Finding the biaxial strain in the (001) plane that gives BaSrCa2Ti4O12 (I4/mmm) a chosen density

The question here is at which biaxial strain in the (001) plane the density of BaSrCa2Ti4O12 (I4/mmm) reaches 4.76 g/cm³, within 0.01 g/cm³. We answer it with rigid-ion Morse calculations in LAMMPS. The settings we can run are 0, +1, +2 and +3 %, and those are the only ones available to us.

First we try 0 %. The result is 4.79 g/cm³. Here the physics tells us where to go: stretching a crystal usually lowers its density. Our value is too high, so we step to +1 % and get 4.74 g/cm³. The target lies between the results for 0 % and +1 %, which are neighbouring settings, but neither result is within the tolerance. The closest is +1 %, with 4.74 g/cm³. A straight line between the two results reaches 4.76 g/cm³ at about +0.6 %.